Find the pressure for which the lattice parameter a of ZrTiSe4 (P-4m2) equals 4.4841 Å, within 0.0020 Å. The calculations use PBEsol and run in VASP 6.6.1. A calculation is possible at 0, 1, 2 and 3 GPa, but at no other setting.

Start with 0 GPa. The calculation returns 4.5011 Å.
The value so far is too high. We know that pressure usually shortens the lattice parameters. So the next setting is 2 GPa, on the side this points to. It gives 4.4705 Å.
A straight line through the last two runs reaches the target at about 1.1 GPa. The nearest setting available is 1 GPa. It gives 4.4855 Å.
This value is close enough to the target of 4.4841 Å. The search stops here.